# Locating the strain along [010] under uniaxial stress at which Si2Ge2SnC (Imm2) reaches a target minimum direct gap

Using MS2 in VASP 6.6.1, we look for the strain along [010] under uniaxial stress at which the minimum direct gap of Si2Ge2SnC (Imm2) equals 0.717 eV to within 0.004 eV. Structural relaxation was done beforehand with LDA. The choice is limited to 0, +0.8, +1.6 and +2.4 %. Runs at other settings are not possible.

Our starting point is +2.4 %, which gives 0.631 eV. Because the first run already sat at the end of the range and came out too low, every remaining setting lies on one side of it. We therefore continued with +1.6 % and obtained 0.660 eV.

The last two points, joined by a straight line, suggest about +0.03 %. We take the nearest available setting, 0 %, which gives 0.715 eV. Since this is within the tolerance, we stop here.